Which biaxial strain in the (001) plane brings the in-plane stress of HfO2 (P2_1/c) to −7.88 GPa, within 0.80 GPa, was established by successive PET-OMat-S calculations with UPET. Calculations are available only at -2, -1, +1 and +2 %, so the search is confined to these settings.

The first calculation, at −1 %, gives −4.13 GPa. Because more stretching needs more tensile stress, a result that is too high points to the side of the range where −2 % lies, and the run at that setting gave −8.21 GPa. This lies within the tolerance, and the search ended there.